The question was at which biaxial strain in the (0001) plane the density of Ta3Nb2C5 (R-3m) reached 11.523 g/cm³, within 0.010 g/cm³. It was answered with r2SCAN calculations in VASP 6.6.1. Runs were available for -1, -0.5, 0, +0.5 and +1 %, and only for these.

Starting at 0 %, the calculation returned 11.626 g/cm³. The result up to this point was too high, and stretching a crystal usually lowers its density. The search accordingly moved to +0.5 %, where the value was 11.551 g/cm³. The step had been in the right direction but too short. The next run, at +1 %, went further and gave 11.477 g/cm³. Between the neighbouring settings +0.5 % and +1 %, the results bracketed the target of 11.523 g/cm³, yet neither lay within the tolerance. The nearer of the two was +0.5 %, at 11.551 g/cm³. Interpolating in a straight line gave about +0.69 % for the target.